The question addressed was at what strain along [111] under uniaxial stress the transverse strain of Mn6AlGaC2 (Fm-3m) would be 0.769 %, with a tolerance of 0.070 %. It was answered by a series of CHGNet 0.3.0 calculations in the chgnet package. No settings other than -1.6, -0.8, +0.8 and +1.6 % could be used for the runs.

The search began at −0.8 %, where the result was 0.357 %. The current value was too low, and because a crystal that is stretched in one direction usually shrinks across it, the search turned to the side this implied. At −1.6 % the result was 0.733 %. This value satisfied the tolerance set for the target, and the search finished after two runs in total.